Calculations with PBEsol in VASP are used to track down the biaxial strain in its plane at which the band gap of W2MoSe2S4 (single layer) comes to 1.669 eV, allowing a margin of 0.040 eV. Because runs can only be performed at 0, +1, +2 and +4 %, the question comes down to choosing among these settings.

The first run, at 0 %, gives 1.773 eV. The search began at the edge of the range, where the result turned out too high. That narrowed the options to settings on one side only, and the following run, with +2 %, gives 1.433 eV. On a linear estimate, the target lies at about +0.6 %. The nearest setting that can be used is +1 %, and it gives 1.659 eV. This is within the tolerance of the target value, so no further runs are needed.